Locating a required formation energy among crystals of space group R-3

The question is which of 13 crystals of space group R-3 reaches a formation energy of -0.58 eV/atom to within 0.08 eV/atom. Candidates are calculated one after another with LDA in CP2K 2026.2.

The table below lists the volume per atom of each candidate, taken from earlier calculations.

```
candidate,volume per atom (Å³)
MgSnB2O6,9.4
Sc2SnPbO6,13.6
CdSnO3,12.6
Y2SnPbO6,14.7
CaPbO3,13.8
Al3GaO6,9.1
CaGeO3,11.3
MgCdC2O6,10.1
SnPbBi2O6,15.6
CaSnO3,13.0
AsI3,35.1
SbI3,38.9
MgSnO3,11.1
```

For crystals of space group R-3, previous results show that the formation energy is mostly higher where the volume per atom is larger. The next candidate is chosen with this in mind. CaGeO3 is calculated first, giving a formation energy of -2.57 eV/atom. Too low. Moving to a larger volume per atom, the search takes AsI3, whose volume per atom is 35.1 Å³, and obtains -0.62 eV/atom. The search stops at AsI3, whose result of -0.62 eV/atom meets the target. Total: two runs.